The question was at which pressure the density of V2O5 (Pmmn) reached 3.38 g/cm³, within 0.01 g/cm³. It was answered with PBE+D3(BJ) calculations in the unnamed code. Runs were available for 0, 0.5, 1 and 2 GPa, and only for these.

A first run was made at 0 GPa. It gave 3.34 g/cm³. 1 GPa was run next and gave 3.42 g/cm³. It lay on the side indicated by physics, since pressure raises the density and the value so far had been too low. The straight line through the last two points crossed the target at about 0.50 GPa. At 0.5 GPa, the nearest setting, the result was 3.38 g/cm³. This was within the tolerance, and the search ended after three runs.